Among 12 crystals that contain sulfur, the aim is one with a bulk modulus of 72.9 GPa, within 2.0 GPa. Candidates are calculated one after another with PET-OMat-S+D3(BJ) in UPET. For each candidate, the volume per atom is known from previous calculations:

| candidate | structure | volume per atom (Å³) |
|---|---|---|
| LiBS2 | I-42d | 14.2 |
| W2TeS3 | Imm2 | 19.5 |
| ZrPt3S8 | P-3m1 | 19.2 |
| Mg2Hg2Se3S | Fmm2 | 26.6 |
| BiSbSe2S | R3m | 26.5 |
| WMo4S10 | Cm | 17.5 |
| Cd6SeS5 | P-62m | 20.8 |
| GaIn3S6 | P1 | 24.8 |
| ScSbTe2S | R3m | 27.3 |
| Hf3Se2S4 | C2/m | 22.5 |
| Hf3SeS5 | R3 | 22.1 |
| Ca6SeS5 | P-62m | 23.2 |

The choice of candidates rests on earlier results for crystals that contain sulfur: those with a larger volume per atom mostly have a lower bulk modulus.

1. The first candidate is ZrPt3S8, with a bulk modulus of 46.0 GPa.
2. Below the target. LiBS2 has a smaller volume per atom, 14.2 Å³, and gives 74.6 GPa.

This is the crystal in question. The search is finished after two runs.